This search looks for the strain along [001] under uniaxial stress that brings the minimum direct gap of ZnCdSnO4 (Pmma) to 0.59 eV, to within 0.01 eV, using optB88-vdW calculations in SIESTA. A prior relaxation with r2SCAN provided the crystal structures for these calculations. Calculations can be performed at -3, -2, -1 and 0 % only.

The search starts at -2 %, where the result is 0.63 eV.

This is too high, and one run does not show which way to go. A second run at -3 % gives 0.66 eV.

The linear estimate from the last two runs is about -0.7 %. The run at -1 %, the closest available setting, gives 0.59 eV.

With this result inside the tolerance, the workflow finishes after three runs.